# A search among crystals that contain platinum for a chosen volume per atom

Which of 12 crystals that contain platinum has a volume per atom of 17.647 Å³, within 0.200 Å³? We calculate the volume per atom with SevenNet-0 in SevenNet, one candidate at a time.

For all candidates, the mean atomic mass is known in advance:

| candidate | structure | mean atomic mass (u) |
|---|---|---|
| Al2PdPt | P4/mmm | 88.87 |
| NiPtIr2Si4 | Pm | 93.82 |
| NiPt2RuSi4 | Pm | 82.78 |
| Nb6PdPt | P4/mmm | 107.37 |
| PtGe | Pnma | 133.86 |
| PtMo3 | Pm-3n | 120.73 |
| Ni2PdPtSi4 | Pm | 66.40 |
| PtIrSiGe | Pmn2_1 | 122.00 |
| Al4Ni3Pt | Pm | 59.89 |
| Co2PtSi6 | P-3m1 | 53.50 |
| FeCoNiPt | P2/m | 92.14 |
| NiCu3PtIr | P3m1 | 106.11 |

The choice is guided by earlier results for crystals that contain platinum, in which a higher mean atomic mass mostly goes with a larger volume per atom.

The first candidate is Co2PtSi6, and its volume per atom comes out as 13.982 Å³.

This is too low, so we move to a crystal with a higher mean atomic mass: Nb6PdPt, with 107.37 u. It gives 17.531 Å³.

This crystal meets the target within the tolerance, and no further candidates need to be checked.